We want the in-plane stress of Hf2Be2AlSb (P-6m2) to be -1.793 GPa, give or take 0.400 GPa. The setting we change is the biaxial strain in the (0001) plane. Each run is an LDA calculation in VASP. Keep the available settings in mind. They are -1.6, -0.8, +0.8 and +1.6 %, and nothing in between.

We start at -1.6 %. The result is -4.319 GPa.
The last value was too low. Since more stretching needs more tensile stress, the right move is toward -0.8 %. The result there is -2.047 GPa.
The search ends here, after two runs, since this result meets the target within the tolerance.